**Finding the biaxial strain in the (001) plane that gives Co7Pt (Fm-3m) the volume per atom we want**

To find the biaxial strain in the (001) plane at which the volume per atom of Co7Pt (Fm-3m) comes to 11.710 Å³ (within 0.010 Å³), I did a series of PET-OMat-S calculations with UPET 0.3.1. Only 0, +1, +2 and +3 % are available as settings for these runs.

First I tried 0 % and got 11.610 Å³.

With the current value too low, and given that stretching a crystal usually gives it more volume, the sensible next step was +2 %. It produced 11.792 Å³.

A linear estimate from the last two runs gives about +1.1 %. Running at +1 %, the nearest setting available, gave 11.707 Å³.

This lands close enough to the target of 11.710 Å³, and the search ended after three runs.